**Searching among crystals of space group I4/mcm for a target volume per atom**

We search 9 crystals of space group I4/mcm for one with a volume per atom of 14.47 Å³ to within 0.80 Å³. Candidates are calculated one after another using PET-OMAD-S in UPET. As a guide, the known values of the mean atomic mass are listed below for each candidate.

```
candidate  mean atomic mass (u)
ScInSe2                   79.43
V5SiB2                    38.05
In2Ag                    112.50
Ti5CoSb2                  67.72
Mo5SiB2                   66.18
TlAgI2                   141.51
Nb5Sn3                   102.58
InTlTe2                  143.60
Cs3ZnBr5                  95.96
```

For crystals of space group I4/mcm, earlier results indicate that the volume per atom is mostly larger when the mean atomic mass is higher. The search makes use of this.

The first candidate is TlAgI2, with a volume per atom of 31.84 Å³. Since the result is too high, the next candidate should have a lower mean atomic mass. We choose Mo5SiB2, with 66.18 u, and obtain 12.39 Å³. From the last two results, a linear estimate suggests a mean atomic mass of about 74.24 u. We therefore calculate ScInSe2, whose mean atomic mass of 79.43 u is the closest left, and obtain 25.81 Å³. A straight line through the last two results puts the target at a mean atomic mass of about 68.23 u. Of the crystals left, Ti5CoSb2 comes nearest, with 67.72 u, and gives 16.73 Å³. The search ends here without a match for the target of 14.47 Å³. The results obtained so far, read alongside the guiding rule, indicate that the wanted crystal should have a mean atomic mass between 66.18 u and 67.72 u. No candidate that remains untried has a mean atomic mass in this interval. Of the crystals computed, Mo5SiB2 came closest, with a value of 12.39 Å³.